The question is at which biaxial strain in the (010) plane the maximum zone-centre phonon frequency without LO shift of NiSi (Pmmn) reaches 396.59 cm⁻¹, within 2.00 cm⁻¹. I answer it with LDA calculations in CP2K. I can run the calculations at 0, +1.2, +2.4 and +3.6 % and at no other settings.

Starting at 0 %, I get a value of 430.30 cm⁻¹.
The first run was made at an extreme of the available settings, and the value obtained was too high. Only the settings on one side therefore remain, and +1.2 % is taken next. It gives 412.87 cm⁻¹.
The linear estimate from the last two runs puts the target at about +2.3 %. At +2.4 %, the closest setting I can use, the value is 397.19 cm⁻¹.
That is within the tolerance, and the search stops here.